### Screening films that contain zinc by surface energy

The task is to find which of 11 films that contain zinc has a surface energy of 0.684 J/m², within 0.050 J/m². The surface energy is calculated for one candidate at a time with MACE-MPA-0+D3(BJ) in MACE 0.3.16.

Earlier calculations have already provided the mean nearest-neighbour distance of these candidates. They are listed here.

```
candidate         crystal structure    film  mean nearest-neighbour distance (Å)
ZnGeN2(11-20)                   R3m   6.4 Å                                 1.85
MgZnCdTe3(10-10)             P6_3mc  11.6 Å                                 2.71
ZnSe(11-20)                     R3m   8.0 Å                                 2.41
ZnSiN2(010)                  Pna2_1   9.5 Å                                 1.78
ZnCdO2(010)                  Pmc2_1  12.1 Å                                 2.03
ZnS(11-20)                      R3m   7.7 Å                                 2.29
ZnHg2SeS2(11-20)               P3m1   8.3 Å                                 2.45
ZnHgS2(11-20)                   R3m   5.9 Å                                 2.36
ZnSn2O5(001)                   Cmcm  10.3 Å                                 2.00
MgZnCdO3(11-20)                P3m1  10.1 Å                                 1.98
ZnPbO2(010)                  P2_1/m   5.5 Å                                 1.95
```

Earlier results for films that contain zinc show that those with a larger mean nearest-neighbour distance mostly have a lower surface energy. This guides which candidate to try next.

For the first candidate, ZnSe(11-20), the calculation gives 0.530 J/m².

That is too low, so the next candidate has a smaller mean nearest-neighbour distance: ZnHgS2(11-20), with 2.36 Å. It gives 0.478 J/m².

The result for ZnHgS2(11-20) does not follow the rule of thumb and moves away from the target. We keep in mind that the mean nearest-neighbour distance is not the only factor and go on. Since the value is too low, we pick ZnS(11-20), whose mean nearest-neighbour distance is smaller at 2.29 Å. The calculation gives 0.677 J/m².

This is the crystal the search was looking for.